Which of 12 crystals of space group P3m1 reaches a density of 3.106 g/cm³, within 0.300 g/cm³? To answer this, the density is calculated with r2SCAN in the unnamed plane-wave code, one candidate after another.

Already known for each candidate is the mean atomic mass, which the following table lists.

| candidate | mean atomic mass (u) |
|---|---|
| AgAuPdSn2 | 129.7 |
| ZnGeN2 | 41.5 |
| CoPd2W2Si4 | 83.5 |
| In3BN4 | 51.4 |
| WMoGeC | 91.1 |
| TaNbVC3 | 60.1 |
| LaY2TiO6 | 46.1 |
| Sc4AlBN6 | 25.1 |
| AlGaBP3 | 33.4 |
| Y4AlGaAs6 | 75.2 |
| HfNb2CN2 | 67.4 |
| Zn4Hg2Te3Se3 | 106.9 |

The choice of candidates is guided by earlier results for crystals of space group P3m1, in which the density is mostly higher where the mean atomic mass is higher. The search begins with LaY2TiO6, whose density comes out as 5.758 g/cm³. With the value too high, the next choice is Sc4AlBN6, which has a lower mean atomic mass of 25.1 u and gives 3.350 g/cm³. This crystal is therefore the one that was sought, and the search ends here.